**Selecting from crystals of space group P4/mmm by elastic constant C13**

The question is this. Which of 10 crystals of space group P4/mmm has an elastic constant C13 of 156 GPa, within 4 GPa? The elastic constant C13 is calculated for one candidate at a time, with PBEsol in the unnamed code.

Earlier calculations give the formation energy for every candidate. The following table lists them.

```
candidate  formation energy (eV/atom)
MgNbPt2                         -0.76
Al5FeCu4                        -0.25
Ba2TaInO6                       -2.71
Al5RhW2                         -0.11
Al2CoCu                         -0.43
Co2RuMo                         -0.02
TiAl6W                          -0.28
Y2Sc5InN8                       -1.66
Co2NiSn                          0.01
Sr6SiSN2                        -0.81
```

Earlier results suggest a rule that holds for crystals of space group P4/mmm. Where the formation energy is higher, the elastic constant C13 is mostly higher as well. We follow this rule in choosing candidates.

First, MgNbPt2 is calculated. Its elastic constant C13 is 130 GPa. The result lies below the target. We therefore turn to a crystal with a higher formation energy: TiAl6W, at -0.28 eV/atom. Its value is 56 GPa. Against expectation, TiAl6W moved away from the target. The formation energy is a useful guide, but not a complete one. We proceed. Since the result is below the target, a crystal with a higher formation energy comes next. Co2NiSn, at 0.01 eV/atom, gives 156 GPa. The search is complete after three runs. This is the crystal sought.